The lattice parameter c of Mn2SeS (P-6m2) as a function of pressure: locating the target

We want the pressure at which the lattice parameter c of Mn2SeS (P-6m2) comes to 5.67 Å, give or take 0.01 Å, and we are finding it with PBEsol in Quantum ESPRESSO. We can carry out the calculations at 0, 5, 10, 15 and 20 GPa, and at no other settings.

At 0 GPa, the starting point, the result is 5.95 Å. Our current value is too high, and pressure usually shortens the lattice parameters. That tells us which side to search, so the next setting was 10 GPa, giving 5.74 Å.

A linear estimate from the last two runs points to about 13.3 GPa. The nearest available setting is 15 GPa, and it gives 5.70 Å. From the last two points, a straight line hits the target at roughly 18.8 GPa. The closest setting on offer is 20 GPa, with a result of 5.66 Å. That result falls inside the tolerance, which completes the search.